One at a time, 10 crystals of space group R-3m are calculated with PET-MAD-S 1.6 in UPET until one has a density of 4.174 g/cm³, within 0.300 g/cm³. The table lists the mean atomic mass of each candidate, which is already known.

```
candidate   mean atomic mass (u)
Li3In2                      50.1
Na6AlGaF12                  23.1
Rb4TeS                      83.6
Na2IF                       48.0
Mg3Zn2O5                    28.4
CaGa2                       59.8
La2ZnGaAg4                 105.6
Hg2SeS                     128.1
Al4C3                       20.6
YHf2                       148.6
```

In earlier results for crystals of space group R-3m, the density was mostly higher where the mean atomic mass was higher. This rule, limited to crystals of space group R-3m, informs the selection.

For Al4C3, the first candidate, the density is 2.962 g/cm³. Since the value is too low, Na2IF is chosen for its higher mean atomic mass of 48.0 u. Its result is 3.639 g/cm³. A straight line through the two latest results meets the target at a mean atomic mass of about 69.7 u. CaGa2 (59.8 u) is the nearest still untried, and it gives 4.031 g/cm³. This crystal is the one sought. The search is complete after three runs.